### Finding the biaxial strain in the (11-20) plane at which InAs (wurtzite) reaches a target volume per atom

For InAs (wurtzite), the aim is to find the biaxial strain in the (11-20) plane at which the volume per atom comes to 28.4 Å³, within 0.1 Å³, using GFN1-xTB calculations in tblite. Only the settings -2.4, -1.2, 0, +1.2 and +2.4 % were available for the runs.

A first run is made at 0 % and gives 28.1 Å³.

It is known that stretching a crystal usually gives it more volume. With the present value too low, the next run therefore uses +1.2 %, which yields 28.4 Å³. With this value inside the tolerance, the search is complete after two runs.